I want to find the biaxial strain in the (0001) plane at which SnS2 (CdI2 type) has a band gap of 0.90 eV, within 0.01 eV. For this, I run LDA calculations in FLEUR. For the structures, I used those obtained earlier by relaxation with PBE+D3(BJ). I can run the calculations only at the following settings: -1, -0.5, 0, +0.5 and +1 %.

Run 1 is at 0 %. It gives 1.01 eV. With the value above the target and only one run done, I probe at -1 %. The result is 1.10 eV. I estimate the target at about +1.22 % with a straight line through the previous two runs. Running at +1 %, the nearest setting, I obtain 0.90 eV. With this the target is met, and I close the search after three runs.